We search among 10 crystals of space group Pnma for one with a minimum direct gap of 1.3 eV. A difference of 0.1 eV is allowed. Each candidate is calculated in turn with HSE06 in VASP. The structures used here come from an earlier relaxation with r2SCAN. The known values of the mean atomic mass are these:

```
candidate  mean atomic mass (u)
NaCdSb                    85.72
BaZrTe3                  122.27
PbHBrO                    76.03
As2Se3                    77.35
Li3PO4                    14.47
Ga2Se3                    75.27
CaCo2O4                   31.71
SrSnO3                    50.87
BaZrSe3                   93.09
BaZrS3                    64.95
```

Among crystals of space group Pnma, a higher mean atomic mass mostly goes with a smaller minimum direct gap. Earlier results show this. It guides our choice.

We begin with SrSnO3 and obtain 3.5 eV. This is too high. So we pick a crystal with a higher mean atomic mass: As2Se3, with 77.35 u. It gives 1.3 eV. It is within the tolerance, so the search ends with this crystal.